### Search over the share of In replaced by Al for a target volume per atom of In3AsP2 (Cm)

Using GFN1-xTB in tblite, we searched for the share of In replaced by Al at which the volume per atom of In3AsP2 (Cm) came to 22.184 Å³, within 0.300 Å³. We were able to run the calculations at 0, 66.7, 83.3 and 100 % and at no other settings.

The first setting tried was 0 %, and the result was 27.023 Å³. Since the first run had been at the end of the available settings and its value was too high, the remaining candidates all lay on one side. Running 83.3 % next gave 22.224 Å³. This met the target of 22.184 Å³ within the tolerance, so the search was complete.